## Adjusting the share of Rh replaced by Au to set the Grüneisen parameter of MgRh (CsCl type)

For MgRh (CsCl type), we searched for the share of Rh replaced by Au yielding a Grüneisen parameter of 2.4 within 0.1, with each run calculated at the PET-OMAD-S level in UPET. Runs can be carried out only at 0, 25, 50 and 100 %, with no intermediate settings.

A first calculation at 0 % gives a value of 1.8.

With the first run placed at one end of the range of settings and its result too low, all remaining candidates lie on a single side. Among them, 50 % comes next, and it gives 2.0.

This moves toward the target without reaching it, and the next run, further on at 100 %, yields 2.4.

The value is within the tolerance, which ends the search.